Which of the crystals of space group Pm has the wanted longitudinal speed of sound: work so far

This search covers 13 crystals of space group Pm. The aim is a longitudinal speed of sound of 4.49 km/s, with a tolerance of 0.10 km/s, and the longitudinal speed of sound is computed with PET-OMat-S in UPET for one candidate at a time. Previous calculations supply the mean nearest-neighbour distance of each candidate. They are summarised in the following table.

```
candidate      mean nearest-neighbour distance (Å)
Zn3Ni3Ge2                                    2.548
Nb3Ru3Si2GeSn                                2.486
CaY2Te3Se                                    2.999
Nb2Mo2SeS5                                   2.451
Al3Ga3In2N8                                  1.951
Cu3AgP4Se4                                   2.270
Ni2PdRuGe4                                   2.432
CuAg5Sn2                                     2.898
Sn6Pb2Te2Se5S                                2.803
CoPd3Pt4Si8                                  2.398
Y3Sc3FeSbP                                   2.810
Ru4Si3Ge                                     2.457
Sc2TaNbRu4Si4                                2.533
```

Earlier results for crystals of space group Pm show that those with a larger mean nearest-neighbour distance mostly have a lower longitudinal speed of sound. We use this to guide the choice of candidates.

The search begins with Sn6Pb2Te2Se5S, with a longitudinal speed of sound of 2.29 km/s. The result is below the target, which points to a crystal with a smaller mean nearest-neighbour distance. Next is CoPd3Pt4Si8 (2.398 Å), giving 5.01 km/s. A straight line through the last two results puts the target at a mean nearest-neighbour distance of about 2.475 Å. Of the remaining candidates, Nb3Ru3Si2GeSn (2.486 Å) comes nearest, and it gives 5.39 km/s. For Nb3Ru3Si2GeSn the value went the wrong way, which shows that the mean nearest-neighbour distance alone does not decide the outcome. Since the value is too high, we picked Zn3Ni3Ge2, which has a larger mean nearest-neighbour distance of 2.548 Å. The result is 4.45 km/s. The result lies close enough to 4.49 km/s, which makes this crystal the one we wanted. The search ended after four runs.